# Finding the biaxial strain in the (0001) plane at which ScGaIn2O6 (R3) reaches a given volume per atom

We want to find the biaxial strain in the (0001) plane that brings the volume per atom of ScGaIn2O6 (R3) to 12.122 Å³, with a tolerance of 0.020 Å³, using PBE calculations in VASP 6.6.1. Only the settings -3.6, -2.4, -1.2 and 0 % are open to calculation, so the search proceeds over this list alone.

A first calculation at -1.2 % yields 11.969 Å³. So far the value is too low. Since stretching a crystal usually gives it more volume, the next setting should lie on the side that corrects this, and we therefore try 0 %, which gives 12.128 Å³. That is close enough to 12.122 Å³ to meet the tolerance, and the search is therefore finished. Interpolation between the calculated points puts the setting for exactly 12.122 Å³ at roughly -0.05 %.